**Finding the thickness of a film with (10-10) faces at which CdSe (wurtzite) reaches a target band gap**

Calculations with r2SCAN in the unnamed plane-wave code are used to determine the thickness of a film with (10-10) faces at which the band gap of CdSe (wurtzite) equals 1.40 eV, within a tolerance of 0.02 eV. The geometries entering these calculations come from an earlier relaxation with PBEsol. The setup permits calculations at 7.4, 11.2, 14.9 and 18.6 Å, and no other values can be chosen.

We begin at 14.9 Å and obtain 1.48 eV.

This is too high. Since a single run does not show in which direction to proceed, a second run is made at 18.6 Å. It gives 1.41 eV. The target of 1.40 eV is reached at 18.6 Å, with 1.41 eV, after two runs in total.